Volume per atom across crystals of three elements

This page tracks a search among 12 crystals of three elements. The goal is a volume per atom of 9.795 Å³, give or take 0.600 Å³. Candidates are calculated one by one with PBE in CP2K. Each candidate comes with a known mean atomic mass, shown here.

```
candidate         structure  mean atomic mass (u)
Ga4As3P                 R3m                  66.8
Ag3BO3                 R-3c                  54.6
Al2SbP                   Cm                  51.7
CoNiSi2                P2_1                  43.4
InAgS2                 R-3m                  71.7
AlRu2Mo             Heusler                  81.3
YTiC4                  Pmmm                  30.8
SrInP                 P-6m2                  77.8
ZnPtSe2                C2/m                 104.6
YAlO3      cubic perovskite                  32.8
ZrTiS4             P2_12_12                  44.6
Cd5SeS4                C2/m                  76.9
```

In earlier results for crystals of three elements, candidates whose mean atomic mass is higher mostly have a volume per atom that is larger. We rely on this when choosing.

1. The first candidate is Ag3BO3. Its volume per atom comes out as 14.577 Å³.
2. The result is above the target. The next candidate should have a lower mean atomic mass. We take YAlO3, whose mean atomic mass is 32.8 u, and get 10.206 Å³.

This is the crystal the search was after. It took two runs to find it.